Searching crystals of space group P2_1/m for a given volume per atom

Question: which of 14 crystals of space group P2_1/m has a volume per atom of 16.9 Å³, within 0.5 Å³? The volume per atom is calculated with r2SCAN+D3(BJ) in VASP 6.6.1, one candidate at a time.

The table gives the mean atomic mass, known for all candidates.

| candidate | mean atomic mass (u) |
|---|---|
| InB3P2N2 | 30 |
| BiSbTe3 | 143 |
| TiTeSe | 85 |
| CdSnO2 | 66 |
| ReWS4 | 83 |
| SbAsS2I2 | 86 |
| HfTeSe | 128 |
| TiTe3 | 108 |
| Mo2TeSe2S | 85 |
| MoSe2 | 85 |
| ZrTe2S | 95 |
| HfTeS | 113 |
| Pt2Se3S | 110 |
| HfS2 | 81 |

Among crystals of space group P2_1/m, earlier results link the two properties. When the mean atomic mass is higher, the volume per atom is mostly larger. The choice follows this.

The first candidate is HfS2. Its volume per atom comes out at 19.6 Å³. Too high. Next comes a crystal with a lower mean atomic mass, CdSnO2 (66 u). Result: 16.8 Å³. The result is within the tolerance. The search ends with this crystal.